The aim is a crystal among 11 crystals that contain potassium whose effective electron mass is 0.39 mₑ, within 0.04 mₑ. The effective electron mass is obtained with PBEsol in GPAW for one candidate after another. Earlier calculations provide the minimum direct gap of all candidates. They are listed here.

```
candidate  structure  minimum direct gap (eV)
KTlBr2         P-3m1                    3.030
KZr2BiO6      P4/mmm                    2.608
KAgB2H8         P3m1                    3.164
KCdHCO3        P-6m2                    1.313
KInF4          I-4m2                    4.084
RbKSn2O3        R-3m                    0.894
K3NaSe2O6        P-3                    4.607
K4BiPCl12       R-3m                    0.971
K4CdAs2         R-3m                    0.756
KTiCuN2        P-4m2                    1.322
K4CdP2          R-3m                    0.978
```

Earlier results for crystals that contain potassium show that those with a larger minimum direct gap mostly have a larger effective electron mass. This trend guided the choice of candidates.

First, KInF4 is calculated: 0.70 mₑ.

With the value too high, the next candidate is KTlBr2, with a smaller minimum direct gap (3.030 eV). It yields 0.37 mₑ.

The crystal matches the target of 0.39 mₑ. The search ends after two runs.